The goal is a density of 13.71 g/cm³, with a tolerance of 0.20 g/cm³. We go through 12 crystals that contain tin one at a time and calculate the density with PBEsol in VASP 6.6.1.

For all candidates, the mean atomic mass is available beforehand, as listed below.

```
candidate                structure  mean atomic mass (u)
GeSnH6                        I4/m                    25
GaSn3                     P6_3/mmc                   106
SnSiO4                     P-42_1m                    35
SnO                             Cm                    67
CaSnCl6                       R-3m                    46
Ag3Sn2Pb5Bi2Te12                P1                   148
CsSnI3            cubic perovskite                   126
Ga3Au10Sn3                      P1                   158
GeSnH6                         R-3                    25
SrLi2SnS4                    I-42m                    44
Sn2S3                         Pnma                    67
SnH2                      fluorite                    40
```

Earlier results for crystals that contain tin show that those with a higher mean atomic mass mostly have a higher density. This guides the choice of the next candidate. For the first candidate, GeSnH6 (I4/m), the calculation yields a density of 3.12 g/cm³. This is too low, so the next candidate has a higher mean atomic mass: Ga3Au10Sn3, at 158 u. It gives 13.75 g/cm³. This crystal is the one the search looks for, so the search ends here.